A target minimum direct gap among crystals that contain indium

Which of 11 crystals that contain indium has a minimum direct gap of 1.6 eV, within 0.1 eV? We calculated the minimum direct gap one candidate at a time with HSE06 in VASP. The crystal structures had been relaxed beforehand with r2SCAN.

The mean atomic mass, already known for every candidate, is listed below.

```
candidate	mean atomic mass (u)
YIn4N5 (I4/m)	61.8
InO (I4/mmm)	65.4
In4SbAsP2 (I-42m)	89.7
In2AgAsSe2 (I-4m2)	95.1
AlGaInN3 (P3m1)	42.3
Al3InAs4 (Amm2)	61.9
ScZnInO4 (R3m)	41.3
Sr2NbInO6 (Fm-3m)	47.9
AlInAs2 (I-42d)	72.9
In6As5P (P3m1)	91.2
GaInTeSe (Ima2)	97.8
```

Earlier results for crystals that contain indium show that those with a higher mean atomic mass mostly have a smaller minimum direct gap, which guides the choice among these candidates.

Starting with ScZnInO4, we obtain 3.4 eV.

Too high, so a higher mean atomic mass was needed next. InO, with a mean atomic mass of 65.4 u, yields 1.6 eV.

The target, 1.6 eV, is thus matched within the tolerance, and the search ends with this crystal after two runs.